A crystal with a set density, sought among crystals of space group P-6m2

We look among 10 crystals of space group P-6m2 for one with a density of 4.5 g/cm³, within 0.3 g/cm³. The candidates are calculated one after the other with r2SCAN+D3(BJ), using the unnamed plane-wave code.

The table below gives the mean atomic mass of each candidate, which is known in advance.

```
candidate  mean atomic mass (u)
K3Li3Bi2                     70
InCuAg2                      99
WSnS4                        72
Y2ScAlO6                     35
Ga2TeSe                      87
TaMo3S8                      60
NbSnS4                       57
YAl2B3N6                     22
B2PN                         17
InCuAu2                     143
```

The choice is guided by earlier results for crystals of space group P-6m2, in which those with a higher mean atomic mass mostly have a higher density as well.

First, WSnS4 is calculated, giving 5.9 g/cm³. The result is above the target. We therefore move to a lower mean atomic mass and take NbSnS4 (57 u), which gives 4.5 g/cm³. This crystal meets the requirement, and the search is complete.